# Finding the pressure that gives ZnReS4 (P2/m) a chosen mean nearest-neighbour distance

At which pressure does the mean nearest-neighbour distance of ZnReS4 (P2/m) come to 2.2146 Å, within 0.0040 Å? We answer this with PBEsol calculations in VASP 6.6.1. We can run the calculation at 0, 3, 6, 9 and 12 GPa, and at no other setting.

The first run is at 0 GPa. It gives 2.2890 Å. The value so far is too high. We know that pressure usually brings the atoms closer together. The next setting is therefore 6 GPa. It gives 2.2448 Å.

Draw a straight line through the last two points. It meets the target near 10.1 GPa. At 9 GPa, the closest setting, we get 2.2275 Å. A linear estimate puts the target at about 11.2 GPa. The closest setting we can use is 12 GPa. This yields 2.2120 Å. This matches the target of 2.2146 Å within the tolerance. The search ends after four runs.

All runs from the steps above are collected below in the order in which they were made.

```
pressure (GPa),mean nearest-neighbour distance (Å)
0,2.2890
6,2.2448
9,2.2275
12,2.2120
```